Target: Fermi velocity equal to 5.2 ×10⁵ m/s within 0.2 ×10⁵ m/s, among 10 crystals that contain boron. Method LDA, code Elk, one candidate per run. Geometries come from an earlier relaxation with PBEsol. The table lists the candidates and their mean atomic mass, which is known in advance.

| candidate | mean atomic mass (u) |
|---|---|
| YB2 (P6/mmm) | 37 |
| NbB2 (P6/mmm) | 38 |
| TiNi2B (Heusler) | 44 |
| AlBBiAs (P3m1) | 80 |
| CoCuBC (Amm2) | 36 |
| AlBSbP (P3m1) | 48 |
| TaB2 (P6/mmm) | 68 |
| CuRuBC (Amm2) | 47 |
| AlBSbAs (P3m1) | 59 |
| TlBAsP (R3m) | 80 |

For crystals that contain boron, previous results show a trend: higher mean atomic mass, mostly higher Fermi velocity. The choice of candidates follows it. Starting with TlBAsP, the Fermi velocity comes out as 5.9 ×10⁵ m/s. Above target, so the next candidate has a lower mean atomic mass: TaB2 at 68 u. It gives 9.0 ×10⁵ m/s. TaB2 breaks the expected trend, which shows that mean atomic mass does not account for everything. Since the value is too high, a lower mean atomic mass is needed. TiNi2B, with 44 u, gives 2.6 ×10⁵ m/s. Fitting a line through the last two results gives a mean atomic mass of roughly 54 u. Of the remaining crystals, AlBSbAs comes closest with 59 u, and gives 5.3 ×10⁵ m/s. AlBSbAs is on target at 5.3 ×10⁵ m/s. That took four runs.